For GaAlP2 (P-4m2), the biaxial strain in the (110) plane is sought at which the density equals 3.21 g/cm³ to within 0.01 g/cm³. The runs were made in VASP with PBEsol. Calculations can be carried out only at the following settings: 0, +1.2, +2.4 and +3.6 %.

A first run was made at +2.4 %, giving 3.17 g/cm³. The value obtained so far is too low. Since stretching a crystal usually lowers its density, the next run is made with +1.2 %, which gives 3.21 g/cm³. The tolerance is met, so the search is ended here.